Biaxial strain in the (111) plane required for a target in-plane stress in SrH2 (fluorite)

For SrH2 (fluorite), the biaxial strain in the (111) plane that gives an in-plane stress of −2.0 GPa within 0.2 GPa is determined with PBEsol, using Quantum ESPRESSO 7.5. Runs are restricted to -2.4, -1.2, +1.2 and +2.4 %.

The search is started at +1.2 %, where 0.9 GPa is obtained.

Because more stretching needs more tensile stress, and the value so far is too high, the search was moved to −2.4 %. A value of −2.1 GPa was found.

The tolerance is met, and the search is concluded after two runs.